## Finding a crystal with a set minimum direct gap among crystals of space group R3m

This search runs through 12 crystals of space group R3m one by one. It stops at a minimum direct gap of 1.14 eV, within 0.10 eV. All calculations use PBEsol0 in VASP. All crystal structures come from an earlier relaxation with r2SCAN.

Below, each candidate appears with its known mean atomic mass.

| candidate | mean atomic mass (u) |
|---|---|
| Al3GaInP5 | 42 |
| AlGa3TlP5 | 60 |
| CdPbTeSe | 132 |
| MgHgTeSe | 108 |
| AlIn4As5 | 86 |
| AlGa4P4N | 44 |
| BaTiO3 | 47 |
| AlB4P4N | 21 |
| CdHgTeSe | 130 |
| AlIn4N5 | 56 |
| MgGaInO4 | 39 |
| HgPbTeSe | 154 |

The choice is guided by earlier results for crystals of space group R3m. There, a higher mean atomic mass usually means a smaller minimum direct gap.

The first candidate is BaTiO3. Its minimum direct gap comes out at 4.76 eV.

The result exceeds the target. So the search moves to a higher mean atomic mass, picking HgPbTeSe (154 u). The result is 1.21 eV.

This is the crystal sought. The search ends.